How the density of Zr3Hf2N5 (C2/m) responds to biaxial strain in the (010) plane

We seek the biaxial strain in the (010) plane for which the density of Zr3Hf2N5 (C2/m) equals 9.53 g/cm³ within 0.03 g/cm³. The calculations are done with PET-OMat-S using UPET. Calculations could be carried out at -2.4, -1.2, 0, +1.2 and +2.4 % and at no other settings.

Run one is at +1.2 %, with a result of 9.59 g/cm³.

The result so far is too high. It is known that stretching a crystal usually lowers its density. The next run therefore uses +2.4 %. It gives 9.44 g/cm³.

The search ends without a match. The target of 9.53 g/cm³ lies between the results for +1.2 % and +2.4 %. Neither result is within the tolerance. The best available setting is +1.2 %, which gives 9.59 g/cm³. Linear interpolation places the target near +1.7 %.